**Searching among crystals that contain magnesium for a wanted band gap**

The goal is to find which of 13 crystals that contain magnesium has a band gap of 0.578 eV, within 0.100 eV. The band gap is calculated with PBEsol in FLEUR, one candidate at a time. These calculations start from structures that had already been relaxed with HSE06.

The mean atomic mass does not need to be calculated. The table lists it for every candidate.

| candidate | structure | mean atomic mass (u) |
|---|---|---|
| CaMg2Se3 | P-3m1 | 54.27 |
| Mg3Te2Se | Immm | 67.85 |
| MgF2 | rutile | 20.77 |
| MgSiSbAs | I2_12_12_1 | 62.27 |
| MgTe | rock salt | 75.95 |
| MgGeAs2 | I-42d | 61.69 |
| MgS | NiAs type | 28.18 |
| MgBe2N2 | P-3m1 | 14.07 |
| Mg5HgO6 | P-6m2 | 34.84 |
| Mg2InAgSe4 | I-42m | 73.40 |
| LuMgNO | P4/mmm | 57.32 |
| Ca2Mg4Se3S3 | P2/m | 42.54 |
| KMg4As2P | P4/mmm | 39.64 |

We use a trend to guide the search. For crystals that contain magnesium, earlier results link a higher mean atomic mass to a smaller band gap in most cases.

I started with Mg3Te2Se. The calculation gives 0.467 eV. The last result is below the target. So I looked for a lower mean atomic mass. MgSiSbAs has a mean atomic mass of 62.27 u and gives 0.608 eV. The result lies within the tolerance. This crystal is the answer, found after two runs.